Step by step: reaching a chosen volume per atom in GaB2P3 (Cmc2_1) by changing the biaxial strain in the (100) plane

We want to find the biaxial strain in the (100) plane at which GaB2P3 (Cmc2_1) has a volume per atom of 14.863 Å³, allowing 0.040 Å³ either way. Each run is a calculation with PBE+D3(BJ) in SIESTA 5.4.2. Runs are available at -1.2, 0, +1.2 and +2.4 % and at no other settings.

Starting at 0 %, the calculation returns 14.289 Å³.

The result is too low, and stretching a crystal usually gives it more volume. Following that, we choose +1.2 % for the next run and obtain 14.581 Å³.

A linear estimate from the last two runs points to about +2.4 %. The nearest setting available is +2.4 %, and there the result is 14.886 Å³.

This lies within the tolerance, so we are done.